Using PBE+U in the unnamed code, I searched for the strain along [100] under uniaxial stress that brings the minimum direct gap of SrCaTi2O6 (Pmm2) to 2.739 eV, within 0.007 eV. The settings are limited to 0, +0.75, +1.5 and +2.25 %, so any run has to use one of them.

I started at +0.75 %, which gave 2.686 eV.

The value is too low, and one run alone does not show the direction. A second run at 0 % gave 2.743 eV.

Since this lies within the tolerance, no further runs were needed. The search took two runs in total.